Finding the share of Sn replaced by Ag at which In2AuSn2 (I4mm) reaches a target density

The question addressed here is the share of Sn replaced by Ag needed for the density of In2AuSn2 (I4mm) to reach 9.2 g/cm³ within 0.1 g/cm³. It is answered by PBEsol calculations run in VASP. Calculations are available only at 0, 25, 50, 75 and 100 %.

The initial run is made at 100 % and gives 11.0 g/cm³.

A value that is too high at the extreme setting of the range leaves only one direction open. The search continued with 50 % and obtained 10.0 g/cm³.

From a linear estimate through the last two points, the target lies at about 10 %. The next run therefore uses 0 % and gives 9.2 g/cm³.

This lies within the tolerance, and the search ends after three runs.

The table below lists all runs described above in the order in which they were carried out.

```json
[
  {"share replaced (%)": 100, "density (g/cm³)": 11.0},
  {"share replaced (%)": 50, "density (g/cm³)": 10.0},
  {"share replaced (%)": 0, "density (g/cm³)": 9.2}
]
```